We sought which of 12 point defects in crystals that contain sulfur has a substitution energy of 1.0 eV, within 0.1 eV, calculating the substitution energy one candidate at a time with r2SCAN in GPAW 26.7.0. The following table collects the distances to the site's neighbours of the candidates, which are known from earlier calculations.

| candidate | crystal structure | defect | mean distance to neighbours (Å) |
|---|---|---|---|
| ZrSn3S8 | R-3m | Se-doped, cell of 24 atoms | 2.6761 |
| Zr2CS | P6_3/mmc | P-doped, cell of 32 atoms | 2.4904 |
| NaAlTeS | Pmm2 | Sb-doped, cell of 32 atoms | 2.6231 |
| MgCdS2 | R-3m | In-doped, cell of 28 atoms | 2.7206 |
| Pb3TeS2 | P-3m1 | Se-doped, cell of 24 atoms | 3.1236 |
| Re3MoTe4S4 | R3m | Br-doped, cell of 24 atoms | 2.5156 |
| Hf2Sn2TeS7 | Cm | Sb-doped, cell of 24 atoms | 2.6170 |
| Be3CdSeS3 | P3m1 | Sb-doped, cell of 32 atoms | 2.3611 |
| TiSn3S8 | R-3m | P-doped, cell of 24 atoms | 2.5873 |
| CsLi3S2 | P-3m1 | As-doped, cell of 36 atoms | 2.4785 |
| CdCu2SnS4 | I-42m | P-doped, cell of 32 atoms | 2.3586 |
| Zn2SeS | P6_3mc | Al-doped, cell of 32 atoms | 2.3803 |

Earlier results for point defects in crystals that contain sulfur show that those with a larger distance to the site's neighbours mostly have a lower substitution energy. This guides the choice among the candidates.

1. Calculated first, P-doped TiSn3S8 has a substitution energy of 2.2 eV.
2. The value lies above the target, and the next candidate, In-doped MgCdS2, has a larger distance to the site's neighbours of 2.7206 Å. It yields 0.8 eV.
3. On a linear estimate from the two most recent results, the target corresponds to a distance to the site's neighbours near 2.7016 Å. The closest remaining candidate is Se-doped ZrSn3S8, at 2.6761 Å. Its result is 0.2 eV.
4. The value for Se-doped ZrSn3S8 departs further from the target, against the expected trend, so the distance to the site's neighbours is evidently not the only factor. Being too low, this led us to a candidate with a smaller distance to the site's neighbours, namely Sb-doped Hf2Sn2TeS7 (2.6170 Å), for which the calculation gives 4.4 eV.
5. On a linear estimate, the target should be met at a distance to the site's neighbours near 2.6648 Å. Sb-doped NaAlTeS, with a distance to the site's neighbours of 2.6231 Å, is the nearest of the remaining crystals and gives 1.0 eV.

This crystal is therefore the one that was looked for, and the search ends after five runs.